**Ionisation energy across films that contain gallium: looking for a match to the target**

Using PBEsol in the unnamed plane-wave code, the ionisation energy was calculated for one candidate at a time, to find which of 13 films that contain gallium reaches 5.87 eV, within 0.06 eV. For reference, here is the mean nearest-neighbour distance of every candidate, taken from previous calculations.

```
candidate,crystal structure,film,mean nearest-neighbour distance (Å)
Al2GaBSb2As2(010),Cm,4.0 Å,2.2676
GaIn4P5(11-20),R3m,6.1 Å,2.4704
AlGa4InAs6(010),Cm,12.2 Å,2.4514
Ga2O3(100),Pbcn,7.4 Å,1.8938
AlGaIn2As4(010),Cm,4.2 Å,2.4539
GaInAs2(11-20),R3m,12.5 Å,2.4875
GaInS2(100),Pmn2_1,7.5 Å,2.3338
Ga3As2P(11-20),P3m1,3.9 Å,2.3462
Ga5SbAs4(010),Cm,6.1 Å,2.4626
GaAlP2(110),I-42d,3.9 Å,2.2860
AlGaBi2(11-20),P3m1,6.7 Å,2.7315
GaCdSbSe(11-20),R3m,15.1 Å,2.5375
GaInBiAs(11-20),R3m,11.0 Å,2.5595
```

Among films that contain gallium, a larger mean nearest-neighbour distance has mostly gone with a lower ionisation energy in earlier results, and the search uses this.

First in line is GaInAs2(11-20). Its ionisation energy is 4.89 eV. That is too low, so a crystal with a smaller mean nearest-neighbour distance comes next: GaAlP2(110), with a mean nearest-neighbour distance of 2.2860 Å. It gives 5.82 eV. The search is finished: this is the crystal that was sought, found after two runs.